Choosing the strain along [0001] under uniaxial stress that gives Si5Ge3Sn2 (R3m) its target uniaxial stress

Which strain along [0001] under uniaxial stress gives Si5Ge3Sn2 (R3m) a uniaxial stress of 1.850 GPa, within 0.400 GPa? Runs with r2SCAN in VASP 6.6.1 settle this. We may carry out runs at -2.4, -1.2, +1.2 and +2.4 % and at no intermediate or additional settings.

We start at +2.4 % and obtain 3.508 GPa. The value so far is too high. Since more stretching needs more tensile stress, the next setting to try is -1.2 %, which gives -1.838 GPa.

A linear estimate from the last two runs puts the target near +1.3 %. We take the closest setting, +1.2 %, and obtain 1.786 GPa. That lies within the tolerance, and the search is complete after three runs.